# Tuning the volume per atom of ZnIn2O4 (Pnma) by pressure

Using PBEsol in SIESTA 5.4.2, I searched for the pressure at which ZnIn2O4 (Pnma) has a volume per atom of 12.31 Å³, within 0.03 Å³. Calculations are possible at 0, 1.5, 3, 4.5 and 6 GPa only, and at no other setting.

I started at 4.5 GPa, which gives 12.42 Å³. So far the value is too high. Since pressure lowers the volume per atom, I moved to 6 GPa, which gives 12.29 Å³. That result lies close enough to the target of 12.31 Å³, and the search stops after two runs.